Goal: a strain normal to the plane of -0.486 % for Si4GeC3 (P-43m), within 0.100 %, by tuning the biaxial strain in the (001) plane. Calculations: HSE03 in the unnamed code. For this, I am restricted to runs at -1.6, -0.8, +0.8 and +1.6 %.

I started at -0.8 % and got 0.550 %. So far the result is too high. I know that a crystal that is stretched in a plane usually gets thinner across it, so the next setting to try was +1.6 %. It gave -1.107 %. A straight line through the last two runs reaches the target at about +0.70 %. The nearest setting available is +0.8 %, which gives -0.551 %. Close enough to -0.486 %. Search done.